The share of P replaced by C is sought at which the lattice parameter a of Al5GaAs2P4 (Cm) reaches 14.6042 Å, within 0.0100 Å. This is answered by calculations with GFN1-xTB in tblite 0.8.0. Only the settings 0, 8.33, 12.5 and 25 % are available for runs.

At 8.33 %, a first value of 14.5007 Å is obtained. This is too low. From one run, the direction is not known. So a second run is made at 25 %. It gives 14.3687 Å.

The wrong way was taken. The search turns back, to 0 %. There, 14.6067 Å is found. The tolerance is met, so no further runs are needed. Interpolated between runs, the exact value 14.6042 Å would lie at about 0.20 %.